The question here is which pressure sets the lattice parameter c of NiIrRu2 (P2/m) to 4.52 Å, within 0.01 Å, and we answer it with PET-OMat-S calculations in UPET 0.3.1. Calculations are possible at 0, 5, 10 and 20 GPa and at no intermediate or further settings.

At 0 GPa, the first run yields 4.62 Å. The current result is too high. It is known that pressure usually shortens the lattice parameters. The search accordingly steps to 10 GPa, where the value becomes 4.57 Å.

The last two runs, joined by a straight line, point to about 20.0 GPa. At 20 GPa, the nearest available setting, the result is 4.52 Å. This lies within the tolerance of the target, so the search ends.

The following table gathers all runs from this section in the order of their execution.

```
pressure (GPa)  c (Å)
0                4.62
10               4.57
20               4.52
```